# Strain along [100] under uniaxial stress needed for a given band gap in Ta3N5 (Cmcm)

Question: at which strain along [100] under uniaxial stress does the band gap of Ta3N5 (Cmcm) reach 1.15 eV, within 0.02 eV? Calculations with PBEsol in VASP 6.6.1 answer it. The accessible settings are limited to -3, -1.5, 0, +1.5 and +3 %.

The first run, at −1.5 %, gives 1.20 eV. Since the value is too high and the direction is not yet known, the next run is at +1.5 %. It gives 1.04 eV. The last two runs give a linear estimate of about −0.6 %. At 0 %, the nearest available setting, the result is 1.12 eV. Neither −1.5 % nor 0 %, which are neighbours, gives a result within the tolerance of the target, although 1.15 eV lies between their results. The best is 0 % at 1.12 eV. Interpolating linearly gives about −0.6 % for the target.